Which of 11 crystals that contain scandium has a maximum zone-centre phonon frequency without LO shift of 716 cm⁻¹, within 10 cm⁻¹? To answer this, candidates are calculated one after another with PET-OMAD-S+D3(BJ) in UPET.

Earlier calculations give the following values of bulk modulus for the candidates.

| candidate | structure | bulk modulus (GPa) |
|---|---|---|
| YScGaN3 | P3m1 | 195 |
| YScAlN3 | P3m1 | 202 |
| YSc2InN4 | C2/m | 191 |
| Y2Sc3InN6 | C2/m | 191 |
| YSc2InN4 | P4mm | 192 |
| ScBi2SbS6 | R3m | 46 |
| YSc2AlN4 | Cmmm | 210 |
| YSc4N5 | Immm | 202 |
| Sc5Al2N7 | R-3m | 227 |
| Sc3Ga2N5 | C2/m | 219 |
| ScGa2In3P6 | Cm | 72 |

The choice was guided by earlier results for crystals that contain scandium, among which those with a higher bulk modulus mostly also have a higher maximum zone-centre phonon frequency without LO shift.

The first candidate is YScAlN3, and its maximum zone-centre phonon frequency without LO shift comes out as 690 cm⁻¹. Too low, so a crystal with a higher bulk modulus is tried: Sc3Ga2N5, at 219 GPa, which gives 682 cm⁻¹. Contrary to the rule of thumb, the result for Sc3Ga2N5 is further from the target. This means the bulk modulus is not all that counts, and another candidate is needed. Since the value is too low, the next candidate is Sc5Al2N7, with a higher bulk modulus of 227 GPa. Its result is 715 cm⁻¹. This crystal meets the target within the tolerance, which ended the search after three runs.